The question is simple: for which pressure does the lattice parameter c of PbSb2O6 (P-31m) come to 5.35 Å, within a margin of 0.01 Å? Calculations with SevenNet-l3i5 in SevenNet 0.13.0 supply the answer. The choice is limited, as the calculations can be carried out only at 0, 1.5, 3, 4.5 and 6 GPa.

A first calculation at 0 GPa comes out at 5.49 Å. Because pressure usually shortens the lattice parameters, a value that is too high points towards 3 GPa. Running that setting yields 5.36 Å. That is within the tolerance, so the search stops here.